Which of 14 crystals that contain bromine has a band gap of 4.227 eV, within 0.200 eV? We calculate the band gap for one candidate at a time, with PBEsol in VASP. Here are the candidates with their mean atomic mass, which is already known.

\begin{tabular}{lrr}
\hline
candidate & structure & mean atomic mass (u) \\
\hline
Cu2AsBr & P3m1 & 70 \\
Li3Ag3BrCl5 & P3m1 & 50 \\
Ca2BrCl3 & Pm & 44 \\
LaYBr3Cl3 & P3 & 72 \\
KLi3Br4 & Pm-3m & 47 \\
KAgBr2 & Pmmn & 77 \\
Sr3Cr2Br2O5 & I4/mmm & 51 \\
K4IBr2Cl & I4/mmm & 60 \\
Ag2SnBr6 & Fm-3m & 90 \\
Ga2SbBr & R-3m & 85 \\
Cs2Ge2Br3Cl3 & P4mm & 76 \\
RbCuBr3 & Pbcn & 78 \\
K2Ca2BrCl5 & Cmmm & 42 \\
KH2BrCl2O & Pc & 30 \\
\hline
\end{tabular}

Earlier results for crystals that contain bromine show a pattern. Those with a higher mean atomic mass mostly have a smaller band gap. This guides the choice of the next candidate. We start with K4IBr2Cl. The result is 3.810 eV. To bring the value up, we need a lower mean atomic mass. Sr3Cr2Br2O5 has 51 u and gives 0.000 eV. This goes the wrong way. Sr3Cr2Br2O5 did not follow the trend, which shows that the mean atomic mass alone does not decide. We continue. To bring the value up, we need a lower mean atomic mass. K2Ca2BrCl5 has 42 u and gives 4.437 eV. A linear estimate points to a mean atomic mass near 42 u. The nearest remaining candidate is Ca2BrCl3, with 44 u. Its result is 4.824 eV. Against expectation, Ca2BrCl3 moved the value away from the target. The mean atomic mass is only part of the story. We keep looking. To bring the value down, we need a higher mean atomic mass. Li3Ag3BrCl5 has 50 u and gives 1.410 eV. A straight line through the last two results puts the target at a mean atomic mass of about 45 u. Of the crystals left, KLi3Br4 comes closest, at 47 u. It gives 4.112 eV. That is close enough to 4.227 eV. The search among the crystals ends here.